Finding the strain along [110] under uniaxial stress that gives LaAlO3 (cubic perovskite) its wanted transverse strain

The aim is to find the strain along [110] under uniaxial stress at which LaAlO3 (cubic perovskite) attains a transverse strain of 0.457 %, to within 0.040 %. Calculations with PBE in VASP 6.6.1 provide the answer. Runs are available at -2, -1, +1 and +2 % and at no other settings.

Starting at +1 %, we find -0.211 %. The search now has a value that is too low. Because a crystal that is stretched in one direction usually shrinks across it, it turns to -1 %, and this run produces 0.221 %. The two most recent runs define a straight line that meets the target at about -2.1 %. The run at -2 %, the nearest available setting, gives 0.452 %. This is within the tolerance of the target value, so the search ends.